Finding the biaxial strain in the (11-20) plane that gives BP (wurtzite) the wanted minimum direct gap

The question was at which biaxial strain in the (11-20) plane the minimum direct gap of BP (wurtzite) comes to 3.286 eV, within 0.010 eV. I answered it by calculations with DD-r2SCANH in the unnamed code. The crystal structures had been relaxed beforehand with HSE06. As it stands, we can compute results at 0, +0.75, +1.5 and +2.25 % and at no other settings.

The first run, at 0 %, gave 3.571 eV. With the extreme setting of the first run giving too high a result, every remaining candidate lay on a single side of it. Of these, +0.75 % was tried next, and the calculation returned 3.495 eV.

The last two runs, joined by a straight line, suggest about +2.81 %. At +2.25 %, the nearest setting available, the result was 3.290 eV. With this result the target is met within the tolerance, after three runs.